Finding a target ionisation energy among films that contain tin

The aim was to find which of 12 films that contain tin had an ionisation energy of 4.81 eV, within 0.10 eV. The ionisation energy was calculated for one candidate at a time with PBE in CP2K. Before the search, the mean nearest-neighbour distance of each candidate was already known from earlier calculations:

```json
[
  {"candidate": "HfSnS4(110)", "crystal structure": "Imma", "film": "7.8 Å", "mean nearest-neighbour distance (Å)": 2.47},
  {"candidate": "SnGeSiC(11-20)", "crystal structure": "P3m1", "film": "7.4 Å", "mean nearest-neighbour distance (Å)": 2.06},
  {"candidate": "Sn2SeS(11-20)", "crystal structure": "R-3m", "film": "8.4 Å", "mean nearest-neighbour distance (Å)": 2.72},
  {"candidate": "KSn2AsBr2(11-20)", "crystal structure": "P-6m2", "film": "8.3 Å", "mean nearest-neighbour distance (Å)": 2.98},
  {"candidate": "SiSn2C(11-20)", "crystal structure": "P3m1", "film": "7.8 Å", "mean nearest-neighbour distance (Å)": 2.28},
  {"candidate": "GeSnO4(001)", "crystal structure": "P2/c", "film": "10.1 Å", "mean nearest-neighbour distance (Å)": 1.90},
  {"candidate": "SnPbSeS(11-20)", "crystal structure": "R3m", "film": "6.4 Å", "mean nearest-neighbour distance (Å)": 2.67},
  {"candidate": "BaSn2PbS4(010)", "crystal structure": "–", "film": "12 Å, Pb at the surface", "mean nearest-neighbour distance (Å)": 2.69},
  {"candidate": "SnSiO4(010)", "crystal structure": "Cmmm", "film": "6.4 Å", "mean nearest-neighbour distance (Å)": 1.87},
  {"candidate": "BaSnS2(010)", "crystal structure": "–", "film": "12 Å, Ba at the surface", "mean nearest-neighbour distance (Å)": 2.73},
  {"candidate": "HfSnO4(100)", "crystal structure": "Cmmm", "film": "13.4 Å", "mean nearest-neighbour distance (Å)": 2.04},
  {"candidate": "SnPbSe2(11-20)", "crystal structure": "R-3m", "film": "8.7 Å", "mean nearest-neighbour distance (Å)": 2.84}
]
```

For films that contain tin, earlier results indicated that the ionisation energy is mostly lower where the mean nearest-neighbour distance is larger. This was used to pick candidates.

Sn2SeS(11-20) was taken as the first candidate. Its ionisation energy was 4.68 eV. Since the value was too low, BaSn2PbS4(010) was calculated next, as its mean nearest-neighbour distance of 2.69 Å was smaller. The result was 4.88 eV. This crystal satisfied the target within the tolerance, and no further candidates were checked.